### Which biaxial strain in the (0001) plane gives the wanted mean nearest-neighbour distance for MgCN2 (R-3m)

The task is to find the biaxial strain in the (0001) plane at which the mean nearest-neighbour distance of MgCN2 (R-3m) reaches 1.4801 Å, within 0.0009 Å. Calculations with BLYP in VASP answer it. The search is limited to -1.2, 0, +1.2 and +2.4 %. Runs cannot be made at any other setting.

The opening run uses +1.2 %. It yields 1.4875 Å. So far the result is too high. Since stretching a crystal usually moves its atoms apart, the search moves to -1.2 %. That run gives 1.4785 Å. The runs at -1.2 % and +1.2 % lie on either side of the target. The setting 0 % lies between them. There the value is 1.4830 Å. No available setting reaches 1.4801 Å within the tolerance. The target lies between the results of -1.2 % and 0 %, which are neighbours. Of these, -1.2 % is closer, at 1.4785 Å. The line joining the two results meets the target at about -0.8 %.